Problem: determine the biaxial strain in the (100) plane that gives LiInO2 (I4_1/amd) a static permittivity of 25.7 ± 0.6. Method: PBEsol, as run in Quantum ESPRESSO 7.5. Only the settings 0, +1.2, +2.4 and +3.6 % can be computed.

The search starts at +1.2 %. The result there is 23.8. The result falls short of the target, but from one run alone the direction of change is unknown. A second run at 0 % gives 23.7. The step was in the wrong direction. We go to the other side, to +3.6 %, and obtain 35.1. The results at +1.2 % and +3.6 % bracket the target. A run at +2.4 %, between them, gives 25.5. This meets the target of 25.7 within the tolerance. The search is complete. Interpolation between the calculated points puts exactly 25.7 near +2.42 %.